Finding the biaxial strain in the (001) plane at which Pb5Te4S (I4/mmm) reaches the wanted band gap

For Pb5Te4S (I4/mmm), the aim is to find the biaxial strain in the (001) plane at which the band gap becomes 0.536 eV, within 0.010 eV. This was done with PBE, using Quantum ESPRESSO 7.5. Keep in mind that we can run it at -1.5, -0.75, 0, +0.75 and +1.5 %, and at no other setting.

The first setting tried was -0.75 %, and it gave 0.430 eV. This is below the target, but a single run doesn't show which way to move. A second run at 0 % gave 0.483 eV. A linear estimate from the last two runs gives about +0.75 %. The next run was therefore at +0.75 %, the nearest available setting, with a result of 0.529 eV. This result is close enough to 0.536 eV, so no further runs are needed. The search took three runs in total.